Here the question is at what biaxial strain in the (010) plane the mean nearest-neighbour distance of Sc2AlGaIn2N6 (Pm) comes to 2.1639 Å within 0.0010 Å, and it is answered by PET-MAD-S 1.6 calculations run in UPET. Only the settings -1, -0.5, 0, +0.5 and +1 % were accessible in the calculations.

At 0 %, the initial value is 2.1576 Å.

It is known that stretching a crystal usually moves its atoms apart. With the current value too low, +0.5 % is chosen next and yields 2.1646 Å.

The result meets the target of 2.1639 Å within the tolerance, which ends the search.